This section searches 13 crystals that contain tin for a mean nearest-neighbour distance of 2.45 Å, within 0.04 Å. Each candidate is calculated in turn with PBE in the unnamed code. The table below lists the known mean atomic mass of each candidate.

```
candidate,mean atomic mass (u)
InAg9SnBi (P3m1),117.78
Sn4As3P (Pm-3m),91.32
SnC (WC type),65.36
Si2SnC (Pmm2),46.72
Hf3SnO8 (P-4m2),65.18
MgCd2SnO4 (P3m1),53.98
In3Cu2Au2Sn (Pmm2),123.03
Y2CoSn8 (P4/mmm),107.86
AuSn4 (Ccce),134.36
MnSn2 (Fddd),97.45
Si2SnPb5 (P3m1),151.36
Ge3Sn3P8 (R-3m),58.70
Cs2SnI3BrCl2 (Cm),101.78
```

Within crystals that contain tin, the mean nearest-neighbour distance is mostly larger where the mean atomic mass is higher. This rule from earlier results directs the search. The first candidate is InAg9SnBi. Its mean nearest-neighbour distance comes out as 2.99 Å. The result is too high. So the search turns to a lower mean atomic mass. The choice is SnC, at 65.36 u. Its result is 2.46 Å. The target of 2.45 Å is reached within the tolerance. This crystal is the answer, found after two runs.